# Setting the uniaxial stress of InAs (zinc blende) by strain along [001] under uniaxial stress

At which strain along [001] under uniaxial stress does the uniaxial stress of InAs (zinc blende) reach 0.52 GPa, within 0.10 GPa? Calculations with WC in GPAW 26.7.0 are used to find out. The available settings are limited to -2.4, -1.2, +1.2 and +2.4 %.

The first run, at +2.4 %, gives 1.18 GPa. The current value is too high. It is known that more stretching needs more tensile stress, so +1.2 % is the sensible next setting. It gives 0.56 GPa. At +1.2 % the result is 0.56 GPa, which meets the target of 0.52 GPa. That took two runs.